**Identifying a crystal of specified volume per atom among crystals of three elements**

Among 10 crystals of three elements, one with a volume per atom within 0.5 Å³ of 12.5 Å³ is sought. Calculations are performed with PBEsol+D3(BJ)-ATM in the unnamed plane-wave code for a single candidate at a time. The candidates are listed below together with their mean atomic mass, which is known beforehand.

| candidate | structure | mean atomic mass (u) |
|---|---|---|
| TaMo3S8 | P-6m2 | 60.4 |
| Al2AsP | P3m1 | 40.0 |
| Mg2AlTl | F-43m | 70.0 |
| Al3AsP2 | P3m1 | 36.3 |
| LiAlO2 | P4_12_12 | 16.5 |
| ZrTiO4 | I-4m2 | 33.8 |
| HgZnTe2 | P-4m2 | 130.3 |
| Hf3SnS8 | P2 | 75.9 |
| GaAlN2 | P-4m2 | 31.2 |
| MgSiAs2 | I-42d | 50.6 |

In earlier results for crystals of three elements, the crystals with a higher mean atomic mass mostly also have a larger volume per atom. The search makes use of this.

1. The search begins with Mg2AlTl, which gives 21.1 Å³.
2. Since the result is too high, the search moves to a lower mean atomic mass. The candidate GaAlN2, whose mean atomic mass is 31.2 u, gives 10.8 Å³.
3. A straight line through the last two results puts the target at a mean atomic mass of about 37.6 u. Of the remaining candidates, Al3AsP2 comes closest, at 36.3 u, and gives 20.8 Å³.
4. This is too high, so a crystal with a lower mean atomic mass is taken next. The choice is ZrTiO4, with a mean atomic mass of 33.8 u, and it gives 12.6 Å³.

This result matches the target within the tolerance, so the crystal is the one being looked for. The search required four runs.